Using PET-OMAD-S in UPET 0.3.1, the c-axis thermal expansion coefficient at 300 K is calculated candidate by candidate until one of the 10 crystals that contain antimony comes within 1.00 ×10⁻⁶/K of 4.89 ×10⁻⁶/K.

Each candidate's formation energy comes from earlier calculations and is shown in the following table.

\begin{tabular}{lrr}
\hline
candidate & structure & formation energy (eV/atom) \\
\hline
GaSb & wurtzite & -0.1215 \\
LiBeSb & P4/nmm & -0.2461 \\
AlGa3Sb4 & R3m & -0.1216 \\
K3Sb & P6\_3/mmc & -0.4082 \\
AlBSbN & R3m & -0.2784 \\
Ga4SbAs2P & R3m & -0.2512 \\
Al2SbAs & R3m & -0.2407 \\
Al2SbAs & P3m1 & -0.2373 \\
KCdSb & P4/nmm & -0.3975 \\
Al2GaSb3 & P3m1 & -0.1182 \\
\hline
\end{tabular}

Guided by earlier results for crystals that contain antimony, the search assumes that a higher formation energy mostly means a smaller c-axis thermal expansion coefficient at 300 K.

For LiBeSb, the first candidate, the result is 38.94 ×10⁻⁶/K. Since the value is above the target, a candidate with a higher formation energy is chosen: Al2GaSb3, at -0.1182 eV/atom. Its result is 4.00 ×10⁻⁶/K. Here the search is complete. This is the crystal that matches 4.89 ×10⁻⁶/K.